I wanted to find, among 11 crystals of space group Cm, one with a minimum direct gap of 1.99 eV give or take 0.10 eV. Each candidate was calculated in turn with HSE06@PBE in GPAW. All geometries had been relaxed with r2SCAN before I ran these calculations.

The table below gives the known mean atomic mass of each candidate.

| candidate | mean atomic mass (u) |
|---|---|
| Al3GaS6 | 34.3 |
| Al2Ga2InAs5 | 68.3 |
| Zn2Cd3HgTe6 | 119.5 |
| Ge2TeS | 76.2 |
| Ga4N3F3 | 37.8 |
| MgSiGeSnN4 | 37.5 |
| AlGaIn4N6 | 53.3 |
| HfSnO4 | 60.2 |
| Al3GaO6 | 24.7 |
| Al3GaSe6 | 62.4 |
| CdHgS2 | 94.3 |

Among crystals of space group Cm, a higher mean atomic mass has mostly gone with a smaller minimum direct gap in earlier results. I relied on that when picking candidates. For AlGaIn4N6, my first candidate, the minimum direct gap is 1.62 eV. To bring the value up, Ga4N3F3 is chosen for its lower mean atomic mass (37.8 u). Result: 1.97 eV. This is the one, and the search ends here.